Search among 16 crystals that contain silicon for a minimum direct gap of 2.23 eV (tolerance 0.20 eV). Each candidate run separately, revPBE in GPAW 26.7.0. Crystal structures were relaxed with PBEsol before these calculations.

Mean atomic mass of each candidate, already known:

```json
[
  {"candidate": "ZrSiC2 (P6_3mc)", "mean atomic mass (u)": 36},
  {"candidate": "SiSn3O8 (R-3)", "mean atomic mass (u)": 43},
  {"candidate": "HfSi5N8 (I-4)", "mean atomic mass (u)": 31},
  {"candidate": "SiO2 (C2)", "mean atomic mass (u)": 20},
  {"candidate": "SiP2O7 (P2_1/c)", "mean atomic mass (u)": 20},
  {"candidate": "ZrHfSiGeO8 (I-4)", "mean atomic mass (u)": 42},
  {"candidate": "Hf3SiO8 (P2/m)", "mean atomic mass (u)": 58},
  {"candidate": "SiO2 (P6_222)", "mean atomic mass (u)": 20},
  {"candidate": "SnSiO4 (P2_1/c)", "mean atomic mass (u)": 35},
  {"candidate": "FeSi (P2_13)", "mean atomic mass (u)": 42},
  {"candidate": "MgZnSi2O6 (Cm)", "mean atomic mass (u)": 24},
  {"candidate": "TiSi3C4 (P3m1)", "mean atomic mass (u)": 23},
  {"candidate": "Zr3SiO8 (P2/m)", "mean atomic mass (u)": 36},
  {"candidate": "SiGeO4 (P321)", "mean atomic mass (u)": 27},
  {"candidate": "SiO2 (Pna2_1)", "mean atomic mass (u)": 20},
  {"candidate": "Si5PbN8 (I-4)", "mean atomic mass (u)": 33}
]
```

For crystals that contain silicon, earlier results give a trend: where the mean atomic mass is higher, the minimum direct gap is mostly smaller. The choice of candidates follows this. First candidate: SiGeO4. Minimum direct gap: 4.05 eV. Above target, so higher mean atomic mass next: ZrSiC2, mean atomic mass 36 u, gives 0.51 eV. To bring the result up, HfSi5N8 is calculated next, with a lower mean atomic mass of 31 u. It gives 3.49 eV. A line through the last two points gives mean atomic mass near 33 u. Si5PbN8, at 33 u, is nearest. Result 2.48 eV. Above target. The next candidate, SnSiO4, has a higher mean atomic mass of 35 u and returns 2.22 eV. That meets the target of 2.23 eV, so this crystal is the one looked for. Stopped after five runs.